We look for the strain along [001] under uniaxial stress at which Si4Ge5Sn (I-4) has a uniaxial stress of -1.08 GPa, within 0.10 GPa. The runs use r2SCAN in VASP 6.6.1. Only the following settings are available for calculation: -1, -0.5, +0.5 and +1 %.

Starting at +0.5 % gives 0.55 GPa. The value so far is too high. Since more stretching needs more tensile stress, the next run uses -1 %. It gives -1.08 GPa. This meets the target -1.08 GPa within the tolerance. The search ends, having taken two runs.